## Adjustment of share of Ga replaced by B to meet a volume per atom specification for AlGaIn2Sb4 (Cm)

The task is to locate the share of Ga replaced by B at which AlGaIn2Sb4 (Cm) reaches a volume per atom of 31.808 Å³, with a tolerance of 0.200 Å³. Calculations were done with PBEsol in VASP. Only the following settings can be checked: 0, 33.3, 66.7 and 100 %.

Run 1 was made at 33.3 % and gave 30.646 Å³. That is too low, and one run does not show which way to go. A second run at 66.7 % gives 29.605 Å³.

Reversing direction to 0 % yields 31.752 Å³. The result meets the target (31.808 Å³) within tolerance. Search complete.

Run log, in chronological order:

\begin{tabular}{lr}
\hline
share replaced (\%) & volume per atom (Å³) \\
\hline
33.3 & 30.646 \\
66.7 & 29.605 \\
0 & 31.752 \\
\hline
\end{tabular}